Target electron affinity within films that contain zinc: candidate search

The search covers 11 films that contain zinc, with a target electron affinity of 3.50 eV and a tolerance of 0.04 eV. Calculations are made with PBE in GPAW, one candidate at a time. The mean nearest-neighbour distance of each candidate is known from earlier calculations and is listed below.

| candidate | crystal structure | film | mean nearest-neighbour distance (Å) |
|---|---|---|---|
| ZnCd4Te5(100) | Imm2 | 4.6 Å | 2.7086 |
| MgZnTe2(100) | Pmn2_1 | 8.9 Å | 2.6623 |
| Zn2SeS(11-20) | R3m | 4.0 Å | 2.3069 |
| ZnWO4(001) | P2/c | 10.0 Å | 1.8295 |
| ZnSiN2(11-20) | P3m1 | 9.2 Å | 1.7778 |
| ZnSnAsP(010) | Cc | 4.1 Å | 2.4163 |
| CdZnS2(11-20) | R3m | 6.0 Å | 2.3540 |
| Zn3TeSeS(11-20) | P3m1 | 8.2 Å | 2.4015 |
| ZnGeSeC(11-20) | R3m | 7.1 Å | 2.0752 |
| ZnHgTeSe(11-20) | R3m | 4.4 Å | 2.5332 |
| ZnTe(11-20) | wurtzite | 10.9 Å | 2.6255 |

Earlier results for films that contain zinc show that those with a larger mean nearest-neighbour distance mostly have a smaller electron affinity. This is used to guide the choice of candidates.

For MgZnTe2(100), the first candidate, the electron affinity comes out as 3.30 eV.

Too low. A smaller mean nearest-neighbour distance is chosen next, that of ZnSnAsP(010) (2.4163 Å), which yields 4.23 eV.

A linear estimate from the last two results places the target near a mean nearest-neighbour distance of 2.6094 Å. The closest remaining candidate, ZnTe(11-20) at 2.6255 Å, yields 3.47 eV.

This crystal is therefore the one that was sought, and the search ends.